### Finding the strain along [100] under uniaxial stress that gives TaNbC2 (Cm) the wanted mean nearest-neighbour distance

For TaNbC2 (Cm), we want the strain along [100] under uniaxial stress at which its mean nearest-neighbour distance equals 2.2202 Å within 0.0006 Å. Runs with PBE in VASP settle this. Calculations were possible only at -4.5, -3, -1.5 and 0 %.

The search begins at 0 %, with a result of 2.2291 Å. The value so far is too high. Since stretching a crystal usually moves its atoms apart, the next setting should lie on the side that corrects this, so we try -1.5 %, which gives 2.2252 Å.

From the last two runs, a linear estimate gives about -3.4 %. We take the nearest available setting, -3 %, and obtain 2.2206 Å. Since the result now agrees with the target within the tolerance, no further runs are needed.

The runs discussed so far are summarised below in the order in which they were performed.

```
strain (%)  mean nearest-neighbour distance (Å)
0                                        2.2291
-1.5                                     2.2252
-3                                       2.2206
```